# Identifying a crystal of specified maximum atomic spin moment among crystals of space group P4_122

This search examines 9 crystals of space group P4_122 for a maximum atomic spin moment of 2.6 μB, with a tolerance of 0.1 μB. Each candidate is calculated individually with PBE+U, using VASP. The candidates and their volume per atom, as known from earlier calculations, are given in the table below.

| candidate | volume per atom (Å³) |
|---|---|
| NbMnAgO4 | 13.6 |
| ZnCoIrO4 | 11.5 |
| NaLiMnF4 | 13.0 |
| MnZn2O4 | 10.8 |
| NbCoCuO4 | 12.8 |
| VZnCuO4 | 10.9 |
| NaTaMnO4 | 13.1 |
| LiFeCuF4 | 13.2 |
| VZnAgO4 | 12.0 |

In earlier results for crystals of space group P4_122, the crystals with a larger volume per atom mostly also have a larger maximum atomic spin moment. The search makes use of this.

The first candidate is VZnAgO4, with a calculated maximum atomic spin moment of 0.0 μB. Since the result is too low, the search moves to a larger volume per atom. The candidate NbMnAgO4, whose volume per atom is 13.6 Å³, gives 4.6 μB. The value is above the target. A smaller volume per atom is therefore sought, and NbCoCuO4 (12.8 Å³) is calculated next, giving 2.7 μB. Accordingly, this is the crystal sought, and the search is concluded.